For 12 crystals that contain oxygen, the aim was to find one with a density of 7.795 g/cm³, within 0.100 g/cm³. The density was obtained one candidate at a time, with PBE in GPAW.

The mean atomic mass is already known for every candidate and is listed below:

```
candidate    structure  mean atomic mass (u)
SrCaZr2O6         Amm2                    41
BaSrHf2O6        I-42m                    68
BaAl2SnO6          R32                    41
ZrSi2O6           C222                    27
MgHfAl2O6         Imm2                    35
ZnGeO3             R-3                    37
Ba3ZrTiSnO9       Amm2                    54
BiSbAsPO10          P1                    43
CeZr3O8          Pm-3m                    45
MgO2          fluorite                    19
YAlO3         P6_3/mmc                    33
LiTiO2        I4_1/amd                    22
```

Earlier results for crystals that contain oxygen show that those with a higher mean atomic mass mostly have a higher density, and this was used to guide the choice of candidates. First, MgO2 was calculated, with a result of 3.063 g/cm³. Too low a result was obtained, and the next candidate, BaSrHf2O6, was picked for its higher mean atomic mass of 68 u. Its result is 7.756 g/cm³. This lies within the tolerance, and the search was stopped after two runs, with this crystal as the result.